We want to know at what biaxial strain in the (110) plane the strain normal to the plane of SnTe (rock salt) comes to -0.73 %, give or take 0.10 %. To find out, we run PBEsol in GPAW. Calculations are limited to this set: -2, -1, +1 and +2 %.

The first run, at -2 %, gives 1.37 %.

It helps to remember that a crystal that is stretched in a plane usually gets thinner across it. Our value is too high, so -1 % is the next setting on the right side, and it gives 0.69 %.

A linear estimate from the last two runs points to about +1.1 %. We take +1 %, the closest available setting, and get -0.69 %.

The result lies within the tolerance, which completes the search.